A search by formation energy among crystals that contain titanium

Among 15 crystals that contain titanium, we look for one that reaches a formation energy of -0.77 eV/atom, within 0.05 eV/atom, calculating each candidate with PET-OMat-S in UPET.

Earlier calculations give the mean nearest-neighbour distance of each candidate, as the following table lists.

```json
[
  {"candidate": "TiReSnTe6", "structure": "Cm", "mean nearest-neighbour distance (Å)": 2.7730},
  {"candidate": "TiWCN", "structure": "P3m1", "mean nearest-neighbour distance (Å)": 2.1711},
  {"candidate": "TiMnTlPt", "structure": "F-43m", "mean nearest-neighbour distance (Å)": 2.8048},
  {"candidate": "TiTaNb2Ru8", "structure": "R3m", "mean nearest-neighbour distance (Å)": 2.6870},
  {"candidate": "TiZnCu2S4", "structure": "I-4", "mean nearest-neighbour distance (Å)": 2.3133},
  {"candidate": "Ti3CN", "structure": "R-3", "mean nearest-neighbour distance (Å)": 2.0964},
  {"candidate": "TiTa3Ru4", "structure": "Cmmm", "mean nearest-neighbour distance (Å)": 2.6889},
  {"candidate": "ZrTi3CrN5", "structure": "I4mm", "mean nearest-neighbour distance (Å)": 2.0813},
  {"candidate": "TiTaRu2Si4", "structure": "P2/m", "mean nearest-neighbour distance (Å)": 2.4941},
  {"candidate": "TiCo2Bi", "structure": "Heusler", "mean nearest-neighbour distance (Å)": 2.6958},
  {"candidate": "TiAl2Pt", "structure": "P4/mmm", "mean nearest-neighbour distance (Å)": 2.7027},
  {"candidate": "TiCu", "structure": "CsCl type", "mean nearest-neighbour distance (Å)": 2.6638},
  {"candidate": "TiTaSi2Ge2", "structure": "C2", "mean nearest-neighbour distance (Å)": 2.5986},
  {"candidate": "Zr3TiSi4Ge4", "structure": "C222", "mean nearest-neighbour distance (Å)": 2.6703},
  {"candidate": "Ti2VCo2Ge", "structure": "P-6m2", "mean nearest-neighbour distance (Å)": 2.4833}
]
```

Among crystals that contain titanium, a larger mean nearest-neighbour distance mostly goes with a higher formation energy, as earlier results show. The search uses this to choose its candidates. For TiCu, the first candidate, the calculated formation energy is -0.05 eV/atom. Too high, so we pick a crystal with a smaller mean nearest-neighbour distance, namely TiWCN at 2.1711 Å. It yields -0.74 eV/atom. With this result, the search has found the crystal it needs.